The aim is to find the strain along [001] under uniaxial stress that brings the density of LaBO3 (P2_1/m) to 5.07 g/cm³, with a tolerance of 0.01 g/cm³. Runs were done with PBE in VASP. Runs can only be performed at the following settings: -2, -1, 0, +1 and +2 %.

A first calculation was made at 0 %, giving 5.01 g/cm³. The value so far is too low. Since stretching a crystal usually lowers its density, the next run uses −1 %, which gives 5.04 g/cm³. A linear estimate from the last two runs puts the target at about −2.0 %. The closest setting available, −2 %, was used and gives 5.07 g/cm³. This falls within the tolerance, so the search is complete after three runs.